Here is how I searched 12 crystals that contain cobalt for a mean nearest-neighbour distance of 2.5041 Å, within 0.0100 Å. The runs used PBE in VASP, one candidate at a time. Here are the candidates with their known mean atomic masses:

| candidate | structure | mean atomic mass (u) |
|---|---|---|
| FeCoPt2 | Cmmm | 126.23 |
| CoCuAg2 | R3m | 84.55 |
| CoRu | CsCl type | 80.00 |
| AlCo2Bi | P2_1 | 88.46 |
| SrCaCo2O4 | I4/mmm | 38.70 |
| Co3NiSi3Ge | R3 | 49.05 |
| CoNi2Ru | Cc | 69.35 |
| ScCoSi | Pnma | 43.99 |
| Co2NiMoSi8 | R3m | 41.43 |
| CoRh | P-3m1 | 80.92 |
| Ti4CoNiCu2 | P2_1/m | 54.52 |
| Al2CoCu | R3m | 44.11 |

Earlier results help here. For crystals that contain cobalt, those with a higher mean atomic mass mostly show a larger mean nearest-neighbour distance. So the mean atomic mass guides the search.

Co3NiSi3Ge came first, with a result of 2.3354 Å. That falls short. A crystal with a higher mean atomic mass should help, so I ran CoRu, whose mean atomic mass is 80.00 u. It gave 2.5318 Å. That is too high, so I picked a crystal with a lower mean atomic mass: CoNi2Ru, at 69.35 u. It gave 2.5024 Å. This one fits, so I stopped here.